Crystals of space group Cm: matching a target band gap

Target: a band gap of 2.463 eV, within 0.100 eV. The candidates are 11 crystals of space group Cm. Their band gap is calculated one by one with PBE in Quantum ESPRESSO 7.5. Earlier calculations supply the formation energy. The table gives it for every candidate.

<table>
<tr><th>candidate</th><th>formation energy (eV/atom)</th></tr>
<tr><td>TaMo5N6</td><td>-0.4715</td></tr>
<tr><td>Al4SbAsP2</td><td>-0.4314</td></tr>
<tr><td>Pb6Se5S</td><td>-0.4889</td></tr>
<tr><td>Rb6AlGaO6</td><td>-1.7100</td></tr>
<tr><td>AlGaIn3As2P3</td><td>-0.3252</td></tr>
<tr><td>Nb6AsP5</td><td>-0.9736</td></tr>
<tr><td>MgBe3O4</td><td>-2.5810</td></tr>
<tr><td>Mg2Zn2CdCuO6</td><td>-1.5377</td></tr>
<tr><td>In6PN5</td><td>0.1143</td></tr>
<tr><td>Al2Ga3InSb6</td><td>-0.1501</td></tr>
<tr><td>ZnBeO2</td><td>-2.0319</td></tr>
</table>

The candidates are crystals of space group Cm. For such crystals of space group Cm, earlier results link a higher formation energy with a smaller band gap in most cases. The choice relies on this link.

1. The search starts with Pb6Se5S. The result is 1.214 eV.
2. Too low. The next pick is Nb6AsP5, whose formation energy is lower, at -0.9736 eV/atom. The result is 0.000 eV.
3. With Nb6AsP5, the result drifted away from the target. So the formation energy is only a rough guide. The search goes on. A lower formation energy is sought because the last value is too low. The candidate ZnBeO2 (-2.0319 eV/atom) is taken and gives 2.679 eV.
4. A linear estimate from the last two results points to a formation energy near -1.9466 eV/atom. The closest candidate left is Rb6AlGaO6, with -1.7100 eV/atom. Its result is 2.457 eV.

This is the crystal sought. The search is complete.